## Matching a desired formation energy within crystals that contain lutetium

Among 13 crystals that contain lutetium, we look for one with a formation energy of -3.1309 eV/atom within 0.1000 eV/atom. The formation energy is calculated for one candidate at a time with MACE-MPA-0 in MACE.

We list the mean nearest-neighbour distance of the candidates in the table below. The values are taken from earlier calculations.

\begin{tabular}{lrr}
\hline
candidate & structure & mean nearest-neighbour distance (Å) \\
\hline
ThLuAl6 & P-6m2 & 2.8387 \\
Lu4GeSnTe2 & I-4 & 2.8179 \\
LuTaO4 & C2/c & 1.9676 \\
LuYTa2O8 & C2 & 1.9739 \\
Lu2In3Co & P6\_3/mmc & 2.9021 \\
LuAuSn & P6\_3mc & 2.8410 \\
Lu2YAlO6 & I4/m & 1.9963 \\
CsLuHf2O6 & Pmm2 & 2.1162 \\
Lu2ScAlO6 & I4/m & 1.9764 \\
LuNi5 & P6/mmm & 2.4762 \\
LuY & WC type & 3.4689 \\
LuGaIn2O6 & R3 & 2.0734 \\
Lu2ScAlO6 & C2/m & 1.9895 \\
\hline
\end{tabular}

For crystals that contain lutetium, earlier results link the mean nearest-neighbour distance to the formation energy. Those with a larger mean nearest-neighbour distance mostly have a higher formation energy. The search makes use of this trend.

For Lu2ScAlO6 (C2/m), the first candidate, the formation energy is -3.5465 eV/atom.

Since the value is too low, CsLuHf2O6 is taken next for its larger mean nearest-neighbour distance of 2.1162 Å. The result is -3.3251 eV/atom.

The result is below the target. A larger mean nearest-neighbour distance is chosen next: LuNi5, with 2.4762 Å, which gives -0.3464 eV/atom.

By the search rule and the results so far, the wanted crystal should have a mean nearest-neighbour distance from 2.1162 Å to 2.4762 Å. Among the untried candidates, none has a mean nearest-neighbour distance in this range. The search therefore ends here. The closest result is -3.3251 eV/atom, obtained for CsLuHf2O6.